## Matching a wanted net spin moment per atom within crystals that contain palladium

Which of 9 crystals that contain palladium has a net spin moment per atom of 0.5 μB, within 0.1 μB? Candidates are calculated one at a time, using PBE in Quantum ESPRESSO. Known values of the density of states near the Fermi level, from earlier calculations, are as follows:

```
candidate           DOS within 0.2 eV of the Fermi level (states/eV per atom)
Mn5Pd3Pt2 (P2/m)                                                         0.40
Ni3Pd2 (I4/mmm)                                                          1.59
Mn4PdPt (R-3m)                                                           0.83
CoNi2Pd (P4/mmm)                                                         1.12
FePd3 (Cu3Au type)                                                       0.83
CoPd (WC type)                                                           1.06
Co2Ni2PdPt3 (Pmm2)                                                       1.40
NiPd (Pmmn)                                                              1.62
FePdPt (Imm2)                                                            0.70
```

Earlier results for crystals that contain palladium show a trend. Those with a higher density of states near the Fermi level mostly have a smaller net spin moment per atom. This guides the choice. The search starts with CoPd. The result is 1.1 μB. The value lies above the target. A candidate with a higher density of states near the Fermi level is needed. Co2Ni2PdPt3, at 1.40 states/eV per atom, gives 0.9 μB. The result exceeds the target. So the search moves to a higher density of states near the Fermi level, picking NiPd (1.62 states/eV per atom). The result is 0.5 μB. The result matches 0.5 μB. This crystal is the answer.